Screening crystals that contain sulfur for a target shear modulus

The aim of this search is to find which of 11 crystals that contain sulfur has a shear modulus of 22 GPa, within 1 GPa. The shear modulus is calculated for one candidate at a time with MACE-MPA-0+D3(BJ) in MACE 0.3.16.

The candidates and their volumes per atom, as known from earlier calculations, are summarised below.

| candidate | structure | volume per atom (Å³) |
|---|---|---|
| In2Cu2TeS3 | C2 | 23.031 |
| ZnCd4HgS6 | Pm | 24.347 |
| Bi4Te3Se2S | Pm | 30.863 |
| Zn3Be2HgS6 | P3m1 | 18.568 |
| MgHgS2 | P3m1 | 24.183 |
| SnSeS | P3m1 | 23.993 |
| Sn4SeS7 | R3m | 23.108 |
| Al4TeSe2S | P3 | 25.207 |
| SrCa2S3 | P-3m1 | 23.903 |
| Hg3SeS2 | C2 | 24.837 |
| Y4As2S3 | P-6m2 | 24.977 |

Earlier results for crystals that contain sulfur show that those with a larger volume per atom mostly have a lower shear modulus, and this guides the choice of candidates.

The first candidate is SrCa2S3, whose shear modulus comes out as 39 GPa.

As the value is too high, the search moved to a larger volume per atom, taking Bi4Te3Se2S (30.863 Å³). The outcome was 15 GPa.

The last result is too low, so a crystal with a smaller volume per atom was taken next: Al4TeSe2S, with a volume per atom of 25.207 Å³. It gave 18 GPa.

As the value is too low, the search moved to a smaller volume per atom, taking SnSeS (23.993 Å³). The outcome was 19 GPa.

The search now ends without a result. According to the results so far and the rule that directed the search, a volume per atom between 23.903 Å³ and 23.993 Å³ would be needed. None of the candidates not yet tried has a value in that range. The closest result belongs to SnSeS, with 19 GPa.